### Selecting from crystals of space group Pm by longitudinal speed of sound

Among 10 crystals of space group Pm, we look for one whose longitudinal speed of sound is 5.097 km/s, allowing 0.060 km/s. Each candidate's longitudinal speed of sound is calculated in turn using PET-OMat-S in UPET. Earlier calculations provide the mean nearest-neighbour distance for each of the candidates, which we collect in the table below.

| candidate | mean nearest-neighbour distance (Å) |
|---|---|
| CoPtSi2 | 2.33 |
| GaAuTeS | 2.49 |
| Co3PdGe4 | 2.38 |
| CoPt3Si2Ge2 | 2.41 |
| Fe2Te3Se | 2.48 |
| Ta2WCN2 | 2.09 |
| Ta3NiSi4 | 2.43 |
| Hf2Nb2CN3 | 2.21 |
| ZrNb2IrSi4 | 2.52 |
| Co2Cu3IrWMo | 2.51 |

Among crystals of space group Pm, a larger mean nearest-neighbour distance has mostly gone together with a lower longitudinal speed of sound in earlier results. This trend, which we apply only within crystals of space group Pm, guides our choice.

The search starts with Ta2WCN2, for which the result is 6.101 km/s. The result is too high, so we pick Hf2Nb2CN3, which has a larger mean nearest-neighbour distance of 2.21 Å. Its calculation gives 6.484 km/s. With Hf2Nb2CN3, the value moved away from the target instead of towards it, which shows that the mean nearest-neighbour distance is not the only factor. We continue the search. Since the result is above the target, we turn to a crystal with a larger mean nearest-neighbour distance, namely Co3PdGe4 (2.38 Å). It gives 5.125 km/s. This crystal satisfies the target of 5.097 km/s, which ends the search.